Adjusting biaxial strain in the (0001) plane to reach a target minimum direct gap for Al2GaN3 (P3m1)

Which biaxial strain in the (0001) plane gives Al2GaN3 (P3m1) a minimum direct gap of 4.36 eV, within 0.01 eV? Each run is an HSE06 calculation in VASP 6.6.1. All geometries come from a prior relaxation with PBEsol. Calculations can be done at -3, -2, -1 and 0 % only.

At 0 % the calculation gives 4.32 eV. First run at an extreme setting: the value is too low. All remaining settings lie on one side of it. Next is -1 %, with a result of 4.38 eV. No available setting is within the tolerance. Between the neighbouring settings -1 % and 0 % the result passes 4.36 eV, but neither value is near enough. -1 % is closer and gives 4.38 eV. Drawing a straight line between the two results gives about -0.7 % as the crossing point.